Out of 12 point defects in crystals that contain tellurium we seek one whose change in volume per atom is −0.629 % to within 0.100 %, computing the change in volume per atom for one candidate at a time with r2SCAN+D3(BJ)-ATM in the unnamed code. The distance to the site's neighbours of each candidate is known from earlier calculations and is listed in the table below.

| candidate | crystal structure | defect | mean distance to neighbours (Å) |
|---|---|---|---|
| Hf5Te4 | I4/m | I-doped, cell of 27 atoms | 2.9697 |
| Ag2HgSiTe2Se2 | C2 | Li-doped, cell of 32 atoms | 2.6620 |
| Zn5Te4Se | R3m | Hg-doped, cell of 40 atoms | 2.7685 |
| Pt3Te4 | R-3m | S-doped, cell of 28 atoms | 2.4926 |
| Bi3Te2S | P-3m1 | Se-doped, cell of 48 atoms | 2.8890 |
| Re3SnTe4S4 | R3m | Bi-doped, cell of 48 atoms | 2.8914 |
| GeBiTe3 | P-31m | Se-doped, cell of 30 atoms | 2.3742 |
| InCuTe2 | I-42d | Cd-doped, cell of 32 atoms | 2.8165 |
| Mg2ZnCd2HgTe6 | C2 | Bi-doped, cell of 36 atoms | 3.0389 |
| Ga4SnSb2Te | I-42m | Bi-doped, cell of 32 atoms | 2.7268 |
| Hf2TeSe2S | P3m1 | 25% I | 2.9284 |
| Mo2Te3Se | P3m1 | As-doped, cell of 24 atoms | 2.5299 |

The choice of candidates is guided by a trend seen in earlier results for point defects in crystals that contain tellurium: where the distance to the site's neighbours is larger, the change in volume per atom is mostly larger as well.

1. The first run is for Hf2TeSe2S with 25% I and gives 1.877 %.
2. Because the last result exceeds the target, As-doped Mo2Te3Se is taken next for its smaller distance to the site's neighbours of 2.5299 Å. Its result is −0.945 %.
3. Because the last result falls short of the target, Li-doped Ag2HgSiTe2Se2 is taken next for its larger distance to the site's neighbours of 2.6620 Å. Its result is −0.618 %.

The result matches the target of −0.629 % within the tolerance, and this crystal is the one sought. The search ends after three runs.